We determine, with PET-OMat-S in UPET 0.3.1, the biaxial strain in its plane at which TaSn3Se8 (single layer) attains a mean nearest-neighbour distance of 2.6779 Å to within 0.0010 Å. The accessible settings are restricted to 0, +1, +2 and +3 %.

Starting at 0 % gives 2.6683 Å. The current value is too low, and stretching a crystal usually moves its atoms apart. The search therefore moves to +1 %, with 2.6744 Å.

From a straight line through the last two points, the target lies near +1.6 %. The run at +2 %, closest to it, yields 2.6804 Å. No available setting reaches the target of 2.6779 Å within tolerance. The results for the neighbours +1 % and +2 % lie on either side, with +2 % closest at 2.6804 Å. A straight line between them meets the target at about +1.6 %.